Which of 10 crystals that contain silver has a Young's modulus of 167 GPa within 5 GPa? To answer this, candidates were calculated one after another using PET-OMat-S as implemented in UPET 0.3.1. For reference, the values of volume per atom obtained in earlier calculations are summarised below for all candidates.

| candidate | structure | volume per atom (Å³) |
|---|---|---|
| YInAg | I4mm | 23.7 |
| AgInTe2 | R3m | 35.3 |
| NiCuAgSn | Pmmm | 15.4 |
| HfAgGe | I4/mmm | 18.4 |
| Ag4Pt3Ir | P-6m2 | 16.3 |
| AlNiAgPt | Pmmm | 14.3 |
| TiAgIr2 | P4/mmm | 15.2 |
| GaAgSe2 | I-42d | 25.8 |
| Ag2Mo | Immm | 16.8 |
| AlCuAgPt | Pmmm | 14.7 |

For crystals that contain silver, earlier calculations indicate that the Young's modulus is mostly lower where the volume per atom is larger. This relation informed the order in which candidates were examined.

Starting with YInAg, the calculated Young's modulus is 59 GPa.

Since the result is too low, a candidate with a smaller volume per atom was selected, namely AlNiAgPt (14.3 Å³), which gives 164 GPa.

Its value matches the target of 167 GPa within the tolerance, so this is the crystal being looked for.